**Finding the biaxial strain in the (0001) plane that gives Al2AsP (R3m) a chosen strain normal to the plane**

The aim is a strain normal to the plane of -0.4 % for Al2AsP (R3m), within 0.1 %, and the setting to vary is the biaxial strain in the (0001) plane. Each run is a GFN1-xTB calculation in tblite. I can only run the calculation at -1.5, -0.75, +0.75 and +1.5 %, so I will restrict the search to these settings.

The first run, at +1.5 %, gives -0.9 %.

The value so far is too low. Since a crystal that is stretched in a plane usually gets thinner across it, I move to +0.75 %, which gives -0.4 %.

This is close enough to the target of -0.4 %, and the search ends after two runs.